**Screening crystals that contain hafnium by effective electron mass**

Among 12 crystals that contain hafnium, we look for an effective electron mass of 0.83 mₑ with a tolerance of 0.08 mₑ. The effective electron mass of each candidate is calculated with PBEsol in VASP 6.6.1, one at a time. From earlier calculations, the minimum direct gap of every candidate is already known:

| candidate | minimum direct gap (eV) |
|---|---|
| Sc2HfSiO7 (Cm) | 4.672 |
| Zr2HfTiO8 (C222) | 3.011 |
| HfSiO4 (P2_1/c) | 3.063 |
| SrHfS3 (P4mm) | 1.145 |
| Hf3Si6Ge3N16 (P1) | 2.909 |
| ZrHfTiSiO8 (I-4) | 3.439 |
| Zr3HfO8 (P-42m) | 4.186 |
| HfSiO4 (I-4m2) | 4.059 |
| BaHfIn2O6 (P4/mmm) | 1.734 |
| NaHfCu3Se4 (P-43m) | 1.440 |
| HfSiSn2O8 (Cmmm) | 2.172 |
| HfSi3Ge2N8 (Cm) | 1.511 |

For crystals that contain hafnium, earlier results give a useful rule: when the minimum direct gap is larger, the effective electron mass is mostly larger too. The choice below follows this rule. Candidate 1 is HfSiSn2O8, with a calculated effective electron mass of 0.29 mₑ. Too low. Following the rule of thumb, we pick Zr2HfTiO8, with a larger minimum direct gap of 3.011 eV. The result is 0.83 mₑ. No further crystals need to be checked, because this result is within the tolerance. This crystal is the one that was looked for.